Band gap of GaBN2 (P3m1) as a function of thickness of a film with (11-20) faces

Calculations with r2SCAN in VASP 6.6.1 were used to find the thickness of a film with (11-20) faces that brings the band gap of GaBN2 (P3m1) to 2.44 eV within 0.02 eV. Within this data set, the setting takes the values 4.3, 5.7, 7.2 and 8.6 Å only.

The first run, at 4.3 Å, gives 1.88 eV. An end setting was used first and its value is too low. Only one side is left to search, and 5.7 Å comes next, with 2.25 eV.

Moving on in the same direction to 7.2 Å gives 2.40 eV. The target has not yet been reached in this direction. A run further on, at 8.6 Å, gives 2.45 eV. This value lies within the tolerance of the target, and the search stops here.